One at a time, 13 crystals of space group R3m that contain carbon are calculated with PBEsol in Quantum ESPRESSO until one reaches a formation energy of -0.55 eV/atom, within 0.05 eV/atom. Earlier calculations provide these volumes per atom for the candidates:

| candidate | volume per atom (Å³) |
|---|---|
| MgPbSeC | 22.64 |
| TaNbVC2 | 11.70 |
| Nb2AlC | 14.33 |
| Si3Ge2C5 | 10.94 |
| HfTiCN | 10.75 |
| GePb5C4 | 20.66 |
| Si3Sn2C5 | 12.50 |
| Ta3GeSnC3 | 16.01 |
| Hf2Nb2VC5 | 11.02 |
| ZrVC | 13.52 |
| TiCrSiC | 11.58 |
| MoSiC2 | 11.46 |
| ZrSi3Ge2C2 | 14.85 |

Among crystals of space group R3m that contain carbon, earlier results link a larger volume per atom to a higher formation energy in most cases. The search uses this.

The first run, on Hf2Nb2VC5, yields -0.73 eV/atom.

Below the target. Next is TaNbVC2, whose volume per atom is larger at 11.70 Å³, giving -0.57 eV/atom.

That matches the target of -0.55 eV/atom, so this is the crystal sought. The search ends after two runs.